This search determines the share of Si replaced by Ge that brings the density of W2MoSi6 (C222) to 10.112 g/cm³ (tolerance 0.100 g/cm³). Each run is a PBE calculation in VASP. Runs are available only at 0, 16.7, 50, 83.3 and 100 %.

A first calculation at 100 % yields 10.735 g/cm³. The first result, obtained at the outermost setting, exceeds the target. All remaining settings therefore lie in one direction, and the next run, with 83.3 %, gives 10.415 g/cm³. The step helped but did not suffice. At 50 %, further along, the result is 9.745 g/cm³. Between the adjacent settings 50 % and 83.3 % the result crosses 10.112 g/cm³, yet neither run is within the tolerance. Of the two, 83.3 % is closer, giving 10.415 g/cm³. A linear estimate puts the crossing at about 68 %.